The question here is at which biaxial strain in the (100) plane the volume per atom of Ti3MoSi3Ge (Pmm2) reaches 14.69 Å³, within 0.02 Å³. We answer it with PBEsol calculations in SIESTA. We can run the calculation at 0, +0.8, +1.6 and +2.4 %, and at no other setting.

We start at +1.6 % and obtain 14.79 Å³.
The result so far is too high, and stretching a crystal usually gives it more volume. On that basis the search continues with +0.8 %, which returns 14.68 Å³.
This meets the target of 14.69 Å³ within the tolerance, so no further runs are needed.